We have 8 crystals that contain tantalum. We want one with a formation energy of -2.81 eV/atom, give or take 0.10 eV/atom. Each candidate is calculated separately with PBE in VASP.

The table below lists the mean atomic mass of every candidate. These values are already known.

| candidate | structure | mean atomic mass (u) |
|---|---|---|
| Ta9Mn2Os4 | Cmm2 | 166.6 |
| Ta2Nb4HgSn | Pm | 131.6 |
| TaWMo2P4 | Cm | 85.1 |
| Ta3Co2NiSi3 | P3m1 | 89.3 |
| Ta2NbSbO10 | Amm2 | 52.6 |
| Ti2TaVO8 | P1 | 38.0 |
| Ta2GeC | P-4m2 | 111.6 |
| Ta2Nb4C3N3 | Pm | 67.6 |

For crystals that contain tantalum, a higher mean atomic mass mostly goes with a higher formation energy. Earlier results show this. It helps us pick the next candidate.

The search starts at Ta9Mn2Os4. There the formation energy is -0.24 eV/atom. The result is above what we want. We turn to Ta2Nb4C3N3, which has a lower mean atomic mass of 67.6 u. Its calculation gives -0.72 eV/atom. The value lies above the target. The next candidate should have a lower mean atomic mass. Ti2TaVO8 has 38.0 u, and it gives -2.82 eV/atom. Here we have found the crystal we were looking for. No more candidates need checking.